This entry records a search for the share of Ge replaced by C at which Ge (diamond) attains a lattice parameter a of 5.29 Å to within 0.10 Å, using PBE in CP2K. For this question the available runs cover 0, 25, 50 and 100 % only.

The search begins at 0 %, where the result is 5.78 Å. Too high at the extreme setting, so the next run moves inward. At 50 % the result is 4.63 Å.

By a linear estimate from the last two runs, the target should lie near 21 %. Using the closest available setting, 25 %, gives 5.22 Å. The result lies within the allowed deviation from the target, so the search ends after three runs.